We seek the biaxial strain in the (001) plane at which ZnCoO2 (Cm) has a mean nearest-neighbour distance of 1.9524 Å (tolerance 0.0007 Å). The mean nearest-neighbour distance is calculated with rigid-ion Morse, using LAMMPS 22 Jul 2025. We may carry out runs at -3, -2, -1 and 0 % and at no intermediate or additional settings.

The first run, at 0 %, gives 1.9661 Å. So far the result is too high, and stretching a crystal usually moves its atoms apart. This points to -2 %, where we obtain 1.9567 Å.

A straight line through the two latest results meets the target near -2.9 %, so the next run is at -3 %: 1.9520 Å. That is close enough to the target, so we stop here.